Target volume per atom for Na2MoO4 (spinel): a search over strain along [001] under uniaxial stress

The question addressed is which strain along [001] under uniaxial stress gives Na2MoO4 (spinel) a volume per atom of 13.34 Å³ to within 0.01 Å³. The answer comes from a series of r2SCAN calculations in the unnamed code. The available settings are -1, -0.5, 0, +0.5 and +1 %, and runs at any other setting are not possible.

A first calculation at 0 % yields 13.31 Å³. The value obtained so far is too low. Because stretching a crystal usually gives it more volume, the search moves to +1 %, which gives 13.38 Å³. The linear estimate from the last two runs is about +0.43 %. Taking the nearest available setting, +0.5 %, the calculation gives 13.35 Å³. This meets the target within the allowed tolerance, and the search ends with three runs in total.